## Adjusting the share of Cd replaced by Mg to reach a wanted density in In2Cd3SiO8 (Cm)

Problem: at which share of Cd replaced by Mg does the density of In2Cd3SiO8 (Cm) reach 4.64 g/cm³, within 0.09 g/cm³? We answer this with calculations using SevenNet-0 in SevenNet. The allowed settings are 0, 33.3, 66.7 and 100 %, and no others.

We begin at 33.3 %. The result is 5.72 g/cm³. The value exceeds the target. We do not yet know the direction of change, so a second run is made at 0 %. The result is 6.33 g/cm³.

A straight line through the last two runs reaches the target at about 92 %. The nearest available setting is 100 %. It gives 4.62 g/cm³. The tolerance is met. The search took three runs.